The task is to find a crystal with a mean nearest-neighbour distance of 2.8334 Å among 11 crystals that contain selenium. A result within 0.0200 Å counts. We run PET-OMat-S in UPET 0.3.1, one candidate at a time.

To guide the choice, we use the mean atomic mass. It is known for all candidates, as listed below.

```json
[
  {"candidate": "La2ScAlSe6", "structure": "Fm-3m", "mean atomic mass (u)": 82.4},
  {"candidate": "Zr3HfSe8", "structure": "R-3m", "mean atomic mass (u)": 90.3},
  {"candidate": "SnSe", "structure": "P4_2/mmc", "mean atomic mass (u)": 98.8},
  {"candidate": "MnSe2", "structure": "Pa-3", "mean atomic mass (u)": 71.0},
  {"candidate": "Cd2Hg2SeS3", "structure": "Pmm2", "mean atomic mass (u)": 100.1},
  {"candidate": "Cd4TeSe3", "structure": "Pm-3m", "mean atomic mass (u)": 101.8},
  {"candidate": "InAgSe2", "structure": "Amm2", "mean atomic mass (u)": 95.2},
  {"candidate": "MgSnTeSe", "structure": "R3m", "mean atomic mass (u)": 87.4},
  {"candidate": "Hg4Te3Se", "structure": "P-43m", "mean atomic mass (u)": 158.0},
  {"candidate": "CrSe", "structure": "wurtzite", "mean atomic mass (u)": 65.5},
  {"candidate": "CoCuSe2", "structure": "P3m1", "mean atomic mass (u)": 70.1}
]
```

For crystals that contain selenium, past results show a trend. When the mean atomic mass is higher, the mean nearest-neighbour distance is mostly larger as well. We let this guide the search.

Our first calculation is for Zr3HfSe8. It gives 2.6940 Å. Since the value is too low, a crystal with a higher mean atomic mass is chosen next. This is Cd4TeSe3, with 101.8 u, and it gives 2.9277 Å. Fit a straight line to the last two points. The target falls at a mean atomic mass of roughly 97.2 u. We pick SnSe (98.8 u), the nearest one left. We get 2.8411 Å. This crystal meets the target, 2.8334 Å, and we stop after three runs.